The aim is to find, among 10 crystals that contain germanium, one with a mean nearest-neighbour distance of 2.3795 Å within 0.0400 Å. Candidates are calculated one at a time with r2SCAN in VASP.

The table below gives the known mean atomic mass of every candidate.

| candidate | mean atomic mass (u) |
|---|---|
| SiGeSnO6 (Cc) | 35 |
| LaNi2Ge2 (I4/mmm) | 80 |
| GeSn2C (Cm) | 81 |
| GeSnTe2 (P4/mmm) | 112 |
| Si8GeC (R3m) | 31 |
| ScAuGe (half-Heusler) | 105 |
| SiGe (P1) | 50 |
| Ge3Sn2Te3S2 (Cm) | 90 |
| ScGe3H3S6 (R3m) | 35 |
| FeGePb (Ima2) | 112 |

Previous calculations on crystals that contain germanium show a tendency for the mean nearest-neighbour distance to be larger when the mean atomic mass is higher, and this informs the selection. Starting with LaNi2Ge2, the result is 2.5477 Å. As the value is above the target, SiGeSnO6 is tried next, having a lower mean atomic mass (35 u). It yields 1.7165 Å. This is too low, so a crystal with a higher mean atomic mass is taken next: SiGe, whose mean atomic mass is 50 u. It gives 2.3903 Å. This crystal is the one sought, and the search ends here.